Matching a wanted Young's modulus within a set of crystals that contain indium

We search 12 crystals that contain indium for a Young's modulus of 50 GPa, within 10 GPa, running PET-MAD-S 1.6 in UPET 0.3.1 for one candidate at a time. Earlier calculations give the following values of mean nearest-neighbour distance for the candidates:

```
candidate      structure  mean nearest-neighbour distance (Å)
Sc2InN3             Immm                                2.243
Al2InB3N6             Cm                                1.658
GaIn3Te4            Cmmm                                3.067
Al2In2Se3S3           C2                                2.475
AlGaInP3            Imm2                                2.403
ScInN2             P-3m1                                2.271
Sc4InN5             C2/m                                2.226
YAl2InN4             I-4                                1.985
Sc3GaIn2N6            Cm                                2.059
Al2GaIn3As4P2         P1                                2.457
Al3In3PN5           P3m1                                2.000
In3Sb2As            Imm2                                2.710
```

The choice is guided by earlier results for crystals that contain indium, where a larger mean nearest-neighbour distance mostly went along with a lower Young's modulus. First up is Al2InB3N6, which gives 283 GPa. The value is above the target. A larger mean nearest-neighbour distance is therefore sought, and Al2GaIn3As4P2 (2.457 Å) is calculated next, giving 88 GPa. A straight line through the last two results puts the target at a mean nearest-neighbour distance of about 2.613 Å. Of the remaining candidates, In3Sb2As comes closest, with 2.710 Å, and gives 56 GPa. This is the crystal we were looking for, so the search ends here.